Which of the crystals of four elements has the wanted minimum direct gap?

Using r2SCAN in GPAW, we search 14 crystals of four elements for one with a minimum direct gap of 1.53 eV, allowing a deviation of 0.10 eV. Candidates are calculated one at a time. Note the two steps: the structures were relaxed with PBE, and the properties were calculated afterwards with a different method. Here are the candidates with their mean atomic mass, which is known in advance.

| candidate | structure | mean atomic mass (u) |
|---|---|---|
| AlGa2InP4 | Cm | 51 |
| LuAl2GaO6 | R3 | 39 |
| Pb6TeSe4S | P-6m2 | 143 |
| Ba2NbAlO6 | Fm-3m | 49 |
| AlGa3As2P2 | Amm2 | 56 |
| AlGa5As2P4 | P3m1 | 54 |
| Y2AlInN4 | P-4m2 | 47 |
| LaYGa2O6 | R32 | 46 |
| K3NaCr2O8 | P-3m1 | 27 |
| Li2NbAsO6 | R3 | 28 |
| Sr2SnPbO6 | C2/m | 60 |
| GaTlTeS | Pm | 108 |
| BaLaGaO4 | I4mm | 59 |
| ZnPb2Te2S | P3m1 | 128 |

We can narrow the search with a trend seen in earlier results for crystals of four elements: those with a higher mean atomic mass mostly have a smaller minimum direct gap.

First, we calculate LaYGa2O6. The result is 4.13 eV. Too high. The next choice is GaTlTeS, with a higher mean atomic mass of 108 u, and it yields 0.59 eV. Too low. The next choice is Sr2SnPbO6, with a lower mean atomic mass of 60 u, and it yields 1.24 eV. The value lies below the target. We therefore choose a crystal with a lower mean atomic mass, namely AlGa2InP4 (51 u), which gives 1.60 eV. Since this is close enough to 1.53 eV, we have found the crystal and stop here after four runs.